Which of these 13 crystals of space group P3m1 has a minimum direct gap of 0.766 eV, within 0.100 eV? Each candidate is calculated in turn, with G0W0@PBE in VASP. Before these calculations, the structures were relaxed with r2SCAN.

The mean atomic mass is known for all of them. It is listed below.

| candidate | mean atomic mass (u) |
|---|---|
| B2PN | 16.65 |
| Al2AsP | 39.96 |
| HgPbTe2 | 165.75 |
| TiSiC2 | 24.99 |
| ScAlBN3 | 20.79 |
| Ga3InP4 | 55.99 |
| HfSiC2 | 57.65 |
| GaBP2 | 35.62 |
| YGa2BN4 | 36.90 |
| Al3SbAs2 | 58.76 |
| ZrSiC2 | 35.83 |
| AlIn3N4 | 53.43 |
| YAlN2 | 35.98 |

In crystals of space group P3m1, the minimum direct gap is mostly smaller where the mean atomic mass is higher. Earlier results show this, and we use it to choose.

The search begins with ZrSiC2, whose minimum direct gap is 1.623 eV. The last result is too high. So a crystal with a higher mean atomic mass is next: Al3SbAs2, with 58.76 u. It gives 1.560 eV. The result is above the target. So the next pick is HgPbTe2, with a higher mean atomic mass of 165.75 u. It gives 0.758 eV. The result is within the tolerance. The search ends with this crystal.